Target: a minimum direct gap of 1.366 eV, within 0.100 eV. Candidates: 15 crystals of three elements. Method: vdW-DF-cx in SIESTA, one candidate per run. We used structures relaxed with rev-vdW-DF2. We already know the mean atomic mass of all candidates. The table shows it.

| candidate | structure | mean atomic mass (u) |
|---|---|---|
| Ge2PBr | Pmn2_1 | 64 |
| Al3B5N8 | Pmm2 | 15 |
| Sn2SeS | P2_1/m | 87 |
| AlTlBr4 | C2/m | 92 |
| In2BrCl | Amm2 | 86 |
| B8PN7 | Fmm2 | 13 |
| WMoTe4 | Cm | 132 |
| Ge2Sb2Te5 | P-3m1 | 114 |
| GaInTe2 | P3m1 | 110 |
| Sc3B5N8 | Pmm2 | 19 |
| GeBi4Te7 | P-3m1 | 150 |
| AlBN2 | C2/m | 16 |
| W2TeSe3 | C2/m | 122 |
| AlB3N4 | Pm | 14 |
| Zr2SeS3 | P3m1 | 60 |

In earlier results for crystals of three elements, a smaller minimum direct gap mostly comes with a higher mean atomic mass. Candidates are chosen with this in mind.

For Al3B5N8, the first candidate, the minimum direct gap is 2.958 eV. Since the value is too high, we try In2BrCl. Its mean atomic mass of 86 u is higher. The result is 1.401 eV. The result is close enough to 1.366 eV, so this is the crystal looked for.